The question was at which biaxial strain in the (0001) plane the mean nearest-neighbour distance of La2LuYO6 (P3m1) comes to 2.310 Å, within 0.001 Å. We answered it with SevenNet-l3i5 calculations in SevenNet 0.13.0. Runs can be performed at -3, -2, -1 and 0 %, and at no other setting.

A first calculation at 0 % yielded 2.340 Å. So far the result is too high. It is known that stretching a crystal usually moves its atoms apart. The search therefore moves to -1 %. There the value is 2.331 Å. Drawing a straight line through the last two results gives about -3.3 % for the target. The closest setting available, -3 %, gave 2.310 Å. This lies within the tolerance of the target value. No further runs are needed.

All runs are collected in the following table in chronological order.

```
strain (%)  mean nearest-neighbour distance (Å)
0                                         2.340
-1                                        2.331
-3                                        2.310
```